Which of 11 crystals that contain gallium has a minimum direct gap of 0.24 eV, within 0.06 eV? I calculate the minimum direct gap with vdW-DF-C09 in SIESTA 5.4.2, one candidate at a time. The table gives the volume per atom of each candidate, taken from earlier calculations.

| candidate | structure | volume per atom (Å³) |
|---|---|---|
| GaHO2 | R-3m | 7.880 |
| GaInAsP | Pmm2 | 24.627 |
| HfAlGaMoO8 | Cm | 12.428 |
| AlGaSe5 | I-4 | 24.153 |
| Ga6AsP5 | P3m1 | 21.106 |
| GaInCu2O4 | P-3m1 | 12.472 |
| Ga2TeSe | R3m | 27.620 |
| Sc2GaN3 | P-3m1 | 10.691 |
| Ga2O3 | P3_121 | 12.993 |
| Lu2GaInO6 | P-3m1 | 13.565 |
| Ga2In2AsP3 | R3m | 24.058 |

My choice was guided by earlier results for crystals that contain gallium. In these, a larger volume per atom mostly comes with a smaller minimum direct gap.

I start with Ga6AsP5, whose minimum direct gap comes out at 0.98 eV. Since the value is above the target, I choose Ga2TeSe, whose volume per atom is larger at 27.620 Å³. Its result is 0.29 eV. So this crystal is the one I was looking for, found after two runs.